Here the search runs over crystals, not settings: 12 crystals that contain scandium, each calculated in turn with r2SCAN in the unnamed code, until one has a mean nearest-neighbour distance of 1.9940 Å within 0.0400 Å. Each candidate's mean atomic mass is already available:

\begin{tabular}{lrr}
\hline
candidate & structure & mean atomic mass (u) \\
\hline
Sc2Al2As3N & I4/mmm & 48 \\
YSc2Al2InN6 & P1 & 36 \\
ScHfSn & P4/nmm & 114 \\
Cs2ScAgCl6 & Fm-3m & 63 \\
Sc3GaO6 & R3 & 30 \\
ScInCu2 & Heusler & 72 \\
BaCaScTaO6 & F-43m & 50 \\
Sc2GaAg & P4/mmm & 67 \\
YScAl2O6 & I-42m & 28 \\
Sc3TiN4 & Pm-3m & 30 \\
ScAl3Ga2N6 & P3m1 & 29 \\
ScAuC & P6\_3mc & 85 \\
\hline
\end{tabular}

We can use a trend from earlier results: in crystals that contain scandium, a higher mean atomic mass usually comes with a larger mean nearest-neighbour distance. The first candidate is ScInCu2, with a mean nearest-neighbour distance of 2.7546 Å. To come down, we choose YScAl2O6, whose mean atomic mass is lower, at 28 u. Its result is 1.9373 Å. The result is below the target, so we move to a higher mean atomic mass. The crystal Sc3GaO6, at 30 u, gives 2.0091 Å. This crystal meets the target within the tolerance, and the search ends after three runs.